Here we search for the pressure at which the volume per atom of ZnNiSn2 (P-3m1) equals 16.90 Å³ to within 0.06 Å³, using LDA in CP2K. We can only run the calculation at 0, 2.5, 5 and 7.5 GPa.

The starting point is 0 GPa, with a result of 18.10 Å³. So far the result is too high. We know that pressure lowers the volume per atom, and that points the search toward 2.5 GPa. The run with 2.5 GPa gave 17.66 Å³.

A linear estimate based on the last two runs gives about 6.8 GPa. The closest available choice is 7.5 GPa, which yields 16.93 Å³. This meets the target of 16.90 Å³ within the tolerance, so no further runs are needed.